Using VASP with DD-RSH-CAM, we search for the strain along [001] under uniaxial stress at which the minimum direct gap of BaO2 (I4/mmm) equals 5.38 eV within 0.01 eV. The geometries come from an earlier relaxation with HSE06. Calculations are possible at -3, -2, -1 and 0 %, but not at any setting in between.

The first calculation is made at 0 % and gives 5.52 eV.

At the extreme setting the value is too high. With no setting further out to try, the search has to continue on the opposite side, and −2 % is the next candidate. Its result is 5.41 eV.

A linear estimate from the last two runs puts the target at about −2.5 %. The nearest setting we can use is −3 %, giving 5.36 eV.

Neither −3 % nor −2 % gives a result within the tolerance, even though the target of 5.38 eV lies between them and they are adjacent settings. The closest result is that of −3 %, namely 5.36 eV, and a linear estimate places the target at about −2.6 %.